The goal is the biaxial strain in the (001) plane that brings the volume per atom of ZrN (rock salt) to 11.944 Å³, within 0.020 Å³. We calculate with PBEsol in the unnamed code. For this question, the data set offers runs at 0, +0.8, +1.6 and +2.4 % and nowhere else.

A first run at 0 % returns 11.791 Å³.
Because the value is too low and stretching a crystal usually gives it more volume, the search chooses +1.6 % next. That run returns 12.102 Å³.
From a linear estimate through the last two points, the target lies near +0.79 %. We take +0.8 %, the nearest setting, and get 11.946 Å³.
The target, 11.944 Å³, is reached within the tolerance, and the search stops.

This table collects the runs described so far and keeps their order of execution.

```
strain (%)  volume per atom (Å³)
0                         11.791
1.6                       12.102
0.8                       11.946
```